Pressure as a control on the mean nearest-neighbour distance of CoCu2Ag (P4/mmm)

At which pressure would the mean nearest-neighbour distance of CoCu2Ag (P4/mmm) come to 2.515 Å, within 0.002 Å? We answered this with PET-OMat-S runs in UPET. Only the settings 0, 2.5, 5 and 7.5 GPa were accessible to the calculations.

The first run, at 0 GPa, gave 2.552 Å. 5 GPa came next and gave 2.526 Å. It was chosen because the value had been too high and pressure usually brings the atoms closer together.

Following a straight line through the previous two runs to about 7.1 GPa, we ran at the nearest setting, 7.5 GPa, and obtained 2.514 Å. It was within the tolerance, so the search stopped there.

The runs are listed below in the order in which they were done.

```
pressure (GPa)  mean nearest-neighbour distance (Å)
0                                             2.552
5                                             2.526
7.5                                           2.514
```